Target: a surface energy of 1.74 J/m², within 0.06 J/m². Candidates: 11 films that contain gallium. Method: PBE in VASP 6.6.1, one crystal per run.

Previous calculations provide the mean nearest-neighbour distance for every candidate:

<table>
<tr><th>candidate</th><th>crystal structure</th><th>film</th><th>mean nearest-neighbour distance (Å)</th></tr>
<tr><td>Al2GaInN4(100)</td><td>I-4</td><td>6.9 Å</td><td>1.8748</td></tr>
<tr><td>GaMoSi(0001)</td><td>P3_212</td><td>13.2 Å</td><td>2.5752</td></tr>
<tr><td>AlGa2N3(010)</td><td>Imm2</td><td>9.5 Å</td><td>1.8971</td></tr>
<tr><td>AlGaSbAs(11-20)</td><td>R3m</td><td>8.5 Å</td><td>2.5285</td></tr>
<tr><td>AlGa4P5(100)</td><td>I-4</td><td>8.7 Å</td><td>2.3827</td></tr>
<tr><td>Ga2InN3(010)</td><td>Cm</td><td>15.0 Å</td><td>1.9768</td></tr>
<tr><td>AlGa4Sb5(100)</td><td>Imm2</td><td>4.4 Å</td><td>2.6436</td></tr>
<tr><td>GaAlN2(100)</td><td>Pca2_1</td><td>13.7 Å</td><td>1.8750</td></tr>
<tr><td>Ga2In3As2P3(100)</td><td>Imm2</td><td>4.1 Å</td><td>2.4495</td></tr>
<tr><td>GaIn4As5(100)</td><td>Imm2</td><td>6.5 Å</td><td>2.5991</td></tr>
<tr><td>Al3Ga2Sb2As3(010)</td><td>Cm</td><td>4.2 Å</td><td>2.4766</td></tr>
</table>

In earlier results for films that contain gallium, candidates with a larger mean nearest-neighbour distance mostly showed a lower surface energy. That trend guides the selection here.

We start with GaIn4As5(100). It gives 0.49 J/m². Since the value is too low, the next choice is Ga2InN3(010), whose mean nearest-neighbour distance of 1.9768 Å is smaller. It yields 1.40 J/m². That is below the target, so the next candidate should have a smaller mean nearest-neighbour distance: Al2GaInN4(100), whose mean nearest-neighbour distance is 1.8748 Å. It gives 2.44 J/m². A straight line through the last two results suggests a mean nearest-neighbour distance near 1.9435 Å. AlGa2N3(010), at 1.8971 Å, is the nearest remaining candidate and yields 1.72 J/m². This is close enough to the target, and the search among the candidates ends here after four runs.